Finding the biaxial strain in the (100) plane that gives Cu3AsSe4 (I-42m) the wanted volume per atom

Task: find the biaxial strain in the (100) plane at which the volume per atom of Cu3AsSe4 (I-42m) reaches 22.36 Å³, within 0.02 Å³. Each trial is a PBE calculation in VASP 6.6.1. Runs can only be set up at the following settings: -0.75, 0, +0.75 and +1.5 %.

At 0 %, the first run gives 22.24 Å³.

So far the result is too low, and it is known that stretching a crystal usually gives it more volume. The search therefore continues with +1.5 % and obtains 22.48 Å³.

Drawing a straight line through the last two results gives an estimate of about +0.75 %. We run at +0.75 %, the nearest available setting, and get 22.36 Å³.

This result lies within the tolerance, and the search ends here.